Consider CoGe (P2_13). Calculations with SevenNet-0 in SevenNet 0.13.0 are used to find the pressure at which its lattice parameter a equals 4.61 Å, to within 0.01 Å. The setting cannot be varied freely here, because results can be obtained at 0, 5, 10, 15 and 20 GPa and at no other values.

A first calculation at 0 GPa yields 4.65 Å. So far the value is too high. Since pressure usually shortens the lattice parameters, the next setting should lie on the side that corrects this, and we therefore try 10 GPa, which gives 4.57 Å. From a linear estimate through the last two runs, the target should lie near 5.0 GPa. The closest setting on offer is 5 GPa, which gives 4.61 Å. That is close enough to 4.61 Å to meet the tolerance, and the search is therefore finished.